Calculations with rVV10 in the unnamed plane-wave code are used to find the pressure at which SiHCl2 (P2_1/c) has a band gap of 4.26 eV, within 0.02 eV. Runs are available only at the following settings: 0, 2, 4 and 6 GPa.

Starting at 0 GPa, the run returns 4.40 eV. With the first run at an end of the range and its value too high, only one direction is left to explore. The workflow continues with 2 GPa: 4.25 eV.

With this result inside the tolerance, the workflow finishes after two runs. Interpolation between the runs places the exact value of 4.26 eV at about 1.87 GPa.